## A numerical search through crystals of space group P3m1 for a wanted mean nearest-neighbour distance

Using VASP 6.6.1 with PBE, I determine which of 12 crystals of space group P3m1 has a mean nearest-neighbour distance of 2.56 Å, to within 0.02 Å, by calculating one candidate after another. Known beforehand is the mean atomic mass of each candidate, as listed here:

```
candidate   mean atomic mass (u)
ZnCd3Se4                      90
GaAu                         133
TiNb2MoN4                     48
Cr2W2P3N                      72
Co3Ni2Pd5                     83
Cd4Hg2Se5S                   106
Pb2TeSe                      155
Ru2Mo2P3C                     62
Cu2BrCl                       61
Mg4TeSeS2                     46
Ga2InAs2P                     73
Cd8Te3SeS4                    93
```

Guide for the search: among crystals of space group P3m1, earlier results show that a higher mean atomic mass mostly comes with a larger mean nearest-neighbour distance.

1. The first candidate is Cd4Hg2Se5S, which gives 2.66 Å.
2. The last value is too high. I continue with ZnCd3Se4, whose mean atomic mass of 90 u is lower, and get 2.61 Å.
3. I estimate with a straight line through the last two results that the target lies at a mean atomic mass of about 74 u. The nearest remaining candidate, Ga2InAs2P (73 u), gives 2.50 Å.
4. The linear estimate points to a mean atomic mass of about 82 u. I take Co3Ni2Pd5, whose mean atomic mass of 83 u is nearest among the remaining ones, and get 2.56 Å.

This crystal is the one I was looking for, so the search ends here.